Finding the pressure at which AlGaPN (R3m) reaches a target volume per atom

At which pressure does the volume per atom of AlGaPN (R3m) reach 14.6 Å³, within 0.1 Å³? This section answers the question with r2SCAN calculations in the unnamed code. Calculations are available only at 0, 2.5, 5 and 10 GPa.

A first calculation at 0 GPa yields 15.1 Å³. It is known that pressure lowers the volume per atom. Given a result that is too high, the search continued with 2.5 GPa, which gave 14.8 Å³. A straight line through the last two runs reaches the target at about 4.2 GPa. The nearest available setting is 5 GPa, which gives 14.6 Å³. The target of 14.6 Å³ is met at 5 GPa, where the value is 14.6 Å³. The search required three runs.